This search goes through 11 crystals with the zinc-blende structure to find one whose band gap is 1.84 eV, within 0.20 eV. Candidates are run one at a time with r2SCAN in VASP 6.6.1. The relaxation of the structures was carried out with PBE, before the calculations reported here. Each candidate's mean atomic mass is known in advance. The values are:

| candidate | mean atomic mass (u) |
|---|---|
| SiC | 20.05 |
| GeSn | 95.67 |
| AlSb | 74.37 |
| BN | 12.41 |
| AlN | 20.49 |
| InN | 64.41 |
| CdTe | 120.00 |
| InSb | 118.29 |
| SiGe | 50.36 |
| FeN | 34.93 |
| GaN | 41.87 |

In earlier results for crystals with the zinc-blende structure, the band gap has mostly been smaller where the mean atomic mass is higher, so the mean atomic mass serves as a guide for picking candidates.

First up is InSb, with a result of 0.00 eV. The result is below the target. We move to a crystal with a lower mean atomic mass, AlSb at 74.37 u, and obtain 1.52 eV. A linear estimate based on the last two results points to a mean atomic mass of about 65.12 u. The nearest candidate still available is InN, with 64.41 u. It gives 0.00 eV. The result for InN moved away from the target, against the rule of thumb, so the mean atomic mass is not all that counts. The search goes on. Since the value is too low, we pick AlN, whose mean atomic mass is lower at 20.49 u. The calculation gives 3.91 eV. From a straight line through the last two points, the target should lie near a mean atomic mass of 43.74 u. Among the remaining candidates, GaN (41.87 u) is closest, and it yields 1.94 eV. Its result is within the tolerance, so the search stops here with this crystal as the answer.